In this example we want to find the pressure at which the minimum optical phonon frequency of TiCoSb (half-Heusler) comes to 215 cm⁻¹, within 1 cm⁻¹. We answer this with calculations using MACE-MPA-0 in MACE. Only 0, 2, 4 and 6 GPa are available as settings for the runs, and any answer must be chosen from among them.

A first run at 4 GPa gives us 210 cm⁻¹. So far the result is too low. With only one point we do not know which way the setting should move, so a second run at 0 GPa follows, giving 198 cm⁻¹. A linear estimate from the last two runs points to roughly 5.7 GPa. The nearest setting we can use is 6 GPa, which gives 215 cm⁻¹. That is close enough to 215 cm⁻¹, so the answer is 6 GPa, where the value is 215 cm⁻¹. Altogether we needed three runs.